This search asks which of 12 films with (010) faces reaches an ionisation energy of 5.62 eV, within 0.10 eV. We use PBE in GPAW and calculate one candidate at a time. Earlier calculations already give the band gap of each candidate, as listed in the following table.

<table>
<tr><th>candidate</th><th>crystal structure</th><th>film</th><th>band gap (eV)</th></tr>
<tr><td>SiSn(010)</td><td>Amm2</td><td>10.7 Å, H-capped</td><td>0.154</td></tr>
<tr><td>Zn2Cd3TeSe4(010)</td><td>Cm</td><td>6.5 Å</td><td>1.548</td></tr>
<tr><td>BiSbTe2S(010)</td><td>C2/m</td><td>8.4 Å</td><td>0.935</td></tr>
<tr><td>ZrHfO4(010)</td><td>Cmmm</td><td>13.8 Å</td><td>3.454</td></tr>
<tr><td>GaInAs2(010)</td><td>Cm</td><td>10.5 Å</td><td>0.729</td></tr>
<tr><td>MgV2O6(010)</td><td>C2/m</td><td>3.5 Å</td><td>2.443</td></tr>
<tr><td>SbAsTe2S(010)</td><td>C2/m</td><td>8.1 Å</td><td>1.003</td></tr>
<tr><td>P2Te3(010)</td><td>Pnma</td><td>3.8 Å</td><td>1.213</td></tr>
<tr><td>Al3BP4(010)</td><td>Cm</td><td>9.3 Å</td><td>1.477</td></tr>
<tr><td>LuSc2N3(010)</td><td>Immm</td><td>4.6 Å</td><td>0.489</td></tr>
<tr><td>GeSnS2(010)</td><td>Cm</td><td>4.0 Å</td><td>1.270</td></tr>
<tr><td>Li4SiGeS6(010)</td><td>Cm</td><td>17.7 Å</td><td>2.349</td></tr>
</table>

A useful guide here comes from earlier results for films with (010) faces. In these, a larger band gap is mostly found together with a higher ionisation energy, and we chose candidates accordingly.

Our first choice is GeSnS2(010), with a calculated ionisation energy of 4.91 eV. We need to bring the value up, so the next crystal should have a larger band gap. We pick Zn2Cd3TeSe4(010) (1.548 eV) and get 5.58 eV. This crystal is therefore the one we set out to find, with 5.62 eV as the target, and no further candidates needed checking.